We seek a crystal with an effective hole mass of 1.3 mₑ, within 0.1 mₑ, among 11 crystals of four elements. Each candidate is calculated in turn with PBEsol, using Quantum ESPRESSO.

The minimum direct gap of every candidate is known from earlier calculations. The following table collects these values.

| candidate | structure | minimum direct gap (eV) |
|---|---|---|
| YSc2InN4 | I-4m2 | 0.687 |
| SrCaTi2O6 | Amm2 | 2.458 |
| Si2GeSnO8 | Imm2 | 2.597 |
| ZrHf2TiO8 | C2/m | 2.540 |
| Al5GaSb2P4 | Cm | 0.615 |
| MgZn2GeO4 | Ima2 | 1.180 |
| MgBeCdS3 | P3m1 | 2.051 |
| BaZrB2O6 | R-3 | 4.330 |
| MgZrTlIr | F-43m | 1.069 |
| Al2GaSbP2 | I-4m2 | 1.013 |
| Ti2SiGeO8 | Imm2 | 1.414 |

The choice among candidates rests on a trend seen earlier for crystals of four elements. There, a larger effective hole mass mostly accompanies a larger minimum direct gap.

For the first candidate, MgBeCdS3, the effective hole mass is 0.5 mₑ.

The result is below the target. Moving to a larger minimum direct gap leads to Si2GeSnO8, whose minimum direct gap is 2.597 eV. The calculation gives 1.3 mₑ.

It meets the target of 1.3 mₑ within the tolerance. The search ends after two runs.